Searching crystals that contain fluorine for a given volume per atom

The task is to find, among 14 crystals that contain fluorine, one whose volume per atom is 10.7 Å³ to within 0.2 Å³. Each candidate is calculated separately with PBE+U in VASP 6.6.1.

Each candidate's mean atomic mass is already available, as the table shows.

| candidate | mean atomic mass (u) |
|---|---|
| MgMn2F10 (C2) | 25 |
| Tl2FeF4 (P4_122) | 77 |
| VCrOF5 (P1) | 27 |
| MnFeAgF6 (P321) | 37 |
| Rb2TiNi3F12 (R-3m) | 35 |
| Cs2MnNiF6 (R3m) | 49 |
| KNaCrF6 (P6_3mc) | 25 |
| K2Ni3SnF12 (R-3m) | 33 |
| FeSb2F12 (I-42d) | 35 |
| Mg2VF8 (I-42m) | 23 |
| BaNaNiF6 (P-31c) | 37 |
| Co2CuAgF6 (P2_1/m) | 40 |
| BaNiCuF7 (C2) | 39 |
| KMnTl2F6 (P-1) | 62 |

The choice is guided by earlier results for crystals that contain fluorine, in which a higher mean atomic mass mostly comes with a larger volume per atom. For the first candidate, VCrOF5, the calculation gives 13.2 Å³. Since the value is too high, we choose Mg2VF8, whose mean atomic mass is lower, at 23 u. Its result is 10.7 Å³. This is the crystal we were looking for, so the search ends here.